# Search for a target effective hole mass in a set of crystals that contain strontium

This brief records a search among 15 crystals that contain strontium for an effective hole mass of 1.556 mₑ (tolerance 0.050 mₑ). Each candidate is calculated in turn with Quantum ESPRESSO 7.5 at the PBEsol level.

The band gap of each candidate is known from earlier calculations and is listed below.

```json
[
  {"candidate": "SrAl2C2 (P-3m1)", "band gap (eV)": 0.379},
  {"candidate": "SrO (rock salt)", "band gap (eV)": 3.203},
  {"candidate": "BaSrZr2O6 (Fm-3m)", "band gap (eV)": 3.219},
  {"candidate": "BaSrTiSnO6 (Pmmm)", "band gap (eV)": 2.699},
  {"candidate": "BaSrO4 (P4/mmm)", "band gap (eV)": 2.387},
  {"candidate": "SrMg2Sb2 (P-3m1)", "band gap (eV)": 0.884},
  {"candidate": "BaSr2CaZr4O12 (Imm2)", "band gap (eV)": 3.474},
  {"candidate": "BaSrCdO3 (Imm2)", "band gap (eV)": 0.700},
  {"candidate": "SrHfTiPbO6 (Pmm2)", "band gap (eV)": 2.424},
  {"candidate": "SrZrHfPbO6 (R3m)", "band gap (eV)": 3.589},
  {"candidate": "BaSr3Cl8 (Pm-3m)", "band gap (eV)": 5.188},
  {"candidate": "SrHfS3 (cubic perovskite)", "band gap (eV)": 0.555},
  {"candidate": "SrTiBi2O6 (R32)", "band gap (eV)": 0.713},
  {"candidate": "SrAg2O2 (I4_1/amd)", "band gap (eV)": 1.506},
  {"candidate": "SrTi2PbO6 (I4mm)", "band gap (eV)": 1.961}
]
```

Previous calculations on crystals that contain strontium show that a larger effective hole mass is mostly found together with a larger band gap. The next candidate is chosen with this in mind.

BaSrCdO3 is calculated first. Its effective hole mass is 1.357 mₑ. The last value being too low, SrMg2Sb2 follows, with a larger band gap of 0.884 eV. It returns 0.236 mₑ. Against expectation, SrMg2Sb2 gives a value further from the target. Band gap evidently does not decide the outcome alone, and the search proceeds. Since the value falls short of the target, the next candidate has a larger band gap. This is SrZrHfPbO6 (3.589 eV), which yields 1.530 mₑ. This crystal therefore meets the requirement, and the search concludes after three runs.